## Finding the pressure that gives Ga2Ge2O5 (P-3m1) a target density

Which pressure gives Ga2Ge2O5 (P-3m1) a density of 6.014 g/cm³, within 0.006 g/cm³? We address this with LDA calculations in CP2K 2026.2. Calculations are available only at 0, 0.5, 1 and 1.5 GPa.

Our first run uses 0 GPa and returns 5.935 g/cm³. The current result is too low. It is known that pressure raises the density. This points to 1 GPa, which yields 6.016 g/cm³. It matches 6.014 g/cm³ within the tolerance. The search ends after two runs. The exact value 6.014 g/cm³ corresponds to roughly 0.975 GPa, by interpolation between the runs.